Using PBE+D3(BJ) in Quantum ESPRESSO 7.5, I calculate the volume per atom of 10 crystals of space group P6_3/mmc one at a time until one reaches 23.1 Å³ within 0.7 Å³. The table below lists the mean atomic mass of each candidate, which is already known.

```
candidate  mean atomic mass (u)
Al3Ge                        38
BaTl2                       182
GaTe                         99
Ge                           73
GaS                          51
GaSe                         74
ZnSe2                        74
SiS2                         31
Sn                          119
SiC                          20
```

Earlier results for crystals of space group P6_3/mmc show that those with a higher mean atomic mass mostly have a larger volume per atom. I use this to choose the next candidate.

I start with SiC, which gives 15.8 Å³.

That is too low, so I take a crystal with a higher mean atomic mass next: Ge, whose mean atomic mass is 73 u. It gives 23.1 Å³.

This crystal meets the target, and I end the search.